# Choosing the pressure for a target lattice parameter b in Ti2NbMoO8 (C2/m)

Our goal here: a lattice parameter b of 5.80 Å for Ti2NbMoO8 (C2/m), within 0.01 Å, by choosing the right pressure. All runs are done with PBEsol in Quantum ESPRESSO 7.5. The settings we are able to run are 0, 2, 4 and 8 GPa, and no others.

The first setting is 2 GPa, which gives 5.83 Å. It helps to remember that pressure usually shortens the lattice parameters. Our value is too high, so 4 GPa is the next setting on the right side, and it gives 5.80 Å. That is close enough to 5.80 Å, and the search ends after two runs.